The aim is a density of 3.919 g/cm³ for Al2O3 (R-3c), within 0.009 g/cm³, by changing the biaxial strain in the (0001) plane. Each setting was calculated with PET-OMat-S, using UPET 0.3.1. Since the calculations can only be done at -1.6, -0.8, 0, +0.8 and +1.6 %, the question really comes down to which of these settings gets closest.

At 0 %, the starting point, the result is 3.869 g/cm³.

The current result is too low, and stretching a crystal usually lowers its density. Putting those two together, the next setting to try was -1.6 %. It gave 3.961 g/cm³.

A linear estimate from the last two runs suggests -0.87 %. I ran the nearest available setting, -0.8 %, and got 3.915 g/cm³.

This result is within the tolerance, which ends the search.

Below are all the runs described above, listed in the order I made them.

```
strain (%)	density (g/cm³)
0	3.869
-1.6	3.961
-0.8	3.915
```